The question: at which biaxial strain in its plane does the mean nearest-neighbour distance of TlI (single layer) reach 3.293 Å, within 0.002 Å? We answer it with MACE-MPA-0 calculations in MACE. The available settings are 0, +1.5, +3 and +4.5 %. No other values can be run.

We start at 0 %. The result is 3.308 Å.

The first run used the setting at one end of the range, and its value came out too high. Only settings on one side remain, so +3 % is next. It gives 3.278 Å.

The last two runs define a straight line. It meets the target at roughly +1.5 %. At +1.5 %, the nearest setting, we get 3.294 Å.

The tolerance is met, and no further run is needed.